Aim: among 14 crystals of space group C2/m, find one with a transverse speed of sound of 2.88 km/s (tolerance 0.10 km/s). Each candidate is calculated in turn with MACE-MPA-0, using MACE 0.3.16. Before starting, the mean atomic mass of each crystal is available, as follows.

| candidate | mean atomic mass (u) |
|---|---|
| Zr4Cr3N7 | 44.21 |
| YSc4N5 | 33.88 |
| Co3Cu | 60.09 |
| Ta4Ru2N3 | 107.55 |
| Ni12Pd2Pt | 74.15 |
| MoP2 | 52.63 |
| Ge3Sn2Te5 | 109.33 |
| In4GeO8 | 50.76 |
| TiPtSn2Se8 | 92.68 |
| Ba2PbBiO6 | 78.68 |
| CoRu | 80.00 |
| SrLaGa8 | 78.43 |
| Ba2RuSnO6 | 59.04 |
| TlAg3Se2 | 114.32 |

Past results for crystals of space group C2/m: where the mean atomic mass is higher, the transverse speed of sound is mostly lower. Choosing candidates on that basis. First candidate: Zr4Cr3N7, transverse speed of sound 3.94 km/s. That is above the target. Moved to a higher mean atomic mass with Co3Cu, at 60.09 u. Result: 3.15 km/s. Going to a higher mean atomic mass because the value is too high: Ni12Pd2Pt, mean atomic mass 74.15 u, result 2.94 km/s. Match found: this is the crystal that was looked for. Search closed.